Among 10 crystals of the CsCl type, a crystal with a degree of spin polarisation near the Fermi level of 63 %, within 2 %, was sought. Candidates were calculated one after another with r2SCAN in VASP. The geometries used here came from an earlier relaxation with PBE. For all candidates, the mean atomic mass had been known in advance:

<table>
<tr><th>candidate</th><th>mean atomic mass (u)</th></tr>
<tr><td>FeNi</td><td>57</td></tr>
<tr><td>CoGe</td><td>66</td></tr>
<tr><td>CoPt</td><td>127</td></tr>
<tr><td>CoRh</td><td>81</td></tr>
<tr><td>SmCd</td><td>131</td></tr>
<tr><td>MnNi</td><td>57</td></tr>
<tr><td>CuRh</td><td>83</td></tr>
<tr><td>TiCo</td><td>53</td></tr>
<tr><td>CoPd</td><td>83</td></tr>
<tr><td>FeRu</td><td>78</td></tr>
</table>

Earlier results for crystals of the CsCl type had shown that those with a higher mean atomic mass mostly had a higher degree of spin polarisation near the Fermi level. This guided the choice of candidates.

1. The first candidate was CoGe, with a degree of spin polarisation near the Fermi level of 27 %.
2. A result that low called for a higher mean atomic mass. The next candidate, SmCd, with a mean atomic mass of 131 u, gave 84 %.
3. The value lay above the target. CoPd, with a lower mean atomic mass of 83 u, was calculated next and gave 77 %.
4. Since the value was above the target, the search moved to a lower mean atomic mass with FeRu, at 78 u, which gave 64 %.

This crystal met the tolerance, and the search stopped after four runs.